SiGeSn2 (Pm): finding the strain along [001] under uniaxial stress that gives the wanted volume per atom

Goal for SiGeSn2 (Pm): find the strain along [001] under uniaxial stress that gives a volume per atom of 27.77 Å³, to within 0.03 Å³. Runs are done in SIESTA 5.4.2 at the PBEsol level. Runs can be done only at -3, -2, -1 and 0 %.

Starting at -1 %, the calculation gives 27.93 Å³. Stretching a crystal usually gives it more volume. With the value too high, that points to -2 % as the next setting. Result: 27.76 Å³.

Target reached, and the search ends after two runs. Interpolation between the runs puts exactly 27.77 Å³ at about -1.94 %.